Goal: a band gap of 2.77 eV, within 0.10 eV, among 14 crystals of four elements. Method PBEsol, program GPAW, one crystal per run.

From earlier calculations, formation energy is already available for each candidate:

```
candidate     structure  formation energy (eV/atom)
AlCoCuRu          F-43m                     -0.0721
Sr2LaBiO6        P4/mmm                     -2.1514
La2CoSiO6        P4/mmm                     -2.7134
ZrSiGe2O6          Pmm2                     -2.1079
NaAgPtH4          I-4m2                     -0.1222
LaLu2ScS6        Pmn2_1                     -2.0366
Cs4SnPbCl12      P4/mmm                     -1.5248
Sc2Zn2CdPt         Amm2                     -0.5571
CaZrSeO2         P4/mmm                     -2.5387
CaHf2PbO6          Pmm2                     -2.9250
Sn2Pb4Bi2O13       Imm2                     -1.2818
Ta2NbVSe8          Pmmm                     -0.6091
Li3NbTeS3           R3m                     -1.0028
Sr2ScNbO6        I4/mmm                     -3.1977
```

For crystals of four elements, earlier results give a trend: where the formation energy is higher, the band gap is mostly smaller. The choice of candidates follows this.

1. AlCoCuRu first. Result 0.00 eV.
2. This is too low, so the next candidate has a lower formation energy: La2CoSiO6, with -2.7134 eV/atom. It gives 0.00 eV.
3. Below target, so lower formation energy next: Sr2ScNbO6, formation energy -3.1977 eV/atom, gives 2.72 eV.

This is the crystal sought. Search closed.